The task is to find the pressure at which the volume per atom of Zn3Cd2SeS4 (R3m) reaches 21.870 Å³, within 0.020 Å³. We answer it with PBEsol calculations in VASP 6.6.1. Calculations are available only at 0, 0.5, 1 and 1.5 GPa, so the answer has to be chosen from among these settings.

A first calculation at 0 GPa yields 22.021 Å³. The result up to now is too high. It is known that pressure lowers the volume per atom, so the setting should be changed in that sense, and we therefore try 1 GPa, obtaining 21.711 Å³. The linear estimate from the last two runs is about 0.49 GPa, so the next run is at the nearest available setting, 0.5 GPa. It gives 21.866 Å³. This meets the target of 21.870 Å³ within the tolerance, which ends the search.